## Searching crystals of space group R-3 for a target volume per atom

We calculate the volume per atom of 10 crystals of space group R-3 with PBE in VASP 6.6.1, one candidate at a time, until one comes within 0.40 Å³ of 22.32 Å³. The following table gives the mean atomic mass of each candidate, known before the search starts.

| candidate | mean atomic mass (u) |
|---|---|
| Sm3MnAu5 | 165.7 |
| PdPt3Bi8 | 197.0 |
| ScNbSe3 | 75.0 |
| LiIrF6 | 39.1 |
| NbAg2BiO6 | 61.4 |
| Ba2TaSbO6 | 67.3 |
| CrW3O12 | 49.7 |
| LiCuPO4 | 23.6 |
| Co6Pd14Sb7 | 99.8 |
| LaIrPb2O6 | 84.2 |

The search draws on a trend seen in earlier results for crystals of space group R-3: a higher mean atomic mass mostly comes with a larger volume per atom. For LaIrPb2O6, the first candidate, we get 15.49 Å³. Since we fell short, the next choice is PdPt3Bi8, with a higher mean atomic mass of 197.0 u. Its result is 26.59 Å³. Drawing a straight line through the two latest results, we expect the target near a mean atomic mass of 153.6 u. The closest remaining candidate is Sm3MnAu5 (165.7 u), which gives 22.36 Å³. This is the crystal we were looking for, and the search ends here.